# Dependence of the mean nearest-neighbour distance of TiCoSi (P-62m) on biaxial strain in the (0001) plane

For TiCoSi (P-62m), the biaxial strain in the (0001) plane is sought at which the mean nearest-neighbour distance equals 2.3325 Å, with a tolerance of 0.0030 Å. The values are obtained from calculations with PBEsol in Quantum ESPRESSO. For this purpose, computations are limited to the values -4.5, -3, -1.5 and 0 %.

The search begins at 0 %, where the result is 2.3895 Å. The result so far is too high. The relation that stretching a crystal usually moves its atoms apart determines the side on which the search continues, and the calculation at -3 % yields 2.3526 Å. A linear estimate based on the last two results places the target near -4.6 %. The run is therefore made at -4.5 %, the closest available setting, and yields 2.3344 Å. With 2.3344 Å at -4.5 %, the target is reached. The search thus concluded after three runs.

The table that follows lists each run in the order in which it was made.

| strain (%) | mean nearest-neighbour distance (Å) |
|---|---|
| 0 | 2.3895 |
| -3 | 2.3526 |
| -4.5 | 2.3344 |